Search among 13 crystals that contain hafnium for an effective hole mass of 0.48 mₑ, tolerance 0.04 mₑ. Each candidate run separately with RPBE in SIESTA. Relaxation was done separately, with PBE.

Each candidate already has a calculated band gap. The values are below.

\begin{tabular}{lrr}
\hline
candidate & structure & band gap (eV) \\
\hline
Sr3Hf2SnO9 & P4/mmm & 2.7 \\
Hf3N4 & I-43d & 1.0 \\
Zr2HfGeS8 & Pmm2 & 0.3 \\
Zr2HfSnPb4O12 & I4mm & 2.3 \\
ZrHfGe2O8 & Pm & 3.7 \\
BaHfAl2O6 & Imm2 & 3.9 \\
Zr2HfSiO8 & Pmm2 & 1.6 \\
HfTi2Ge3O9 & P4mm & 1.5 \\
HfSnPb2O6 & P4mm & 2.5 \\
HfAl2PbO6 & Imm2 & 3.1 \\
ZrHfPb2O6 & P4mm & 2.3 \\
HfTi2Sn3O9 & P4mm & 0.9 \\
Ba3HfTi2O9 & P4mm & 1.8 \\
\hline
\end{tabular}

Among crystals that contain hafnium, earlier results link a larger band gap to a larger effective hole mass in most cases. The choice follows this.

Started with HfAl2PbO6. Got 1.27 mₑ. The value is too high. With a smaller band gap of 1.8 eV, Ba3HfTi2O9 is next and gives 1.25 mₑ. Over target, so smaller band gap next. Candidate Zr2HfGeS8, band gap 0.3 eV. Result: 0.51 mₑ. The crystal we looked for is found. The search ends.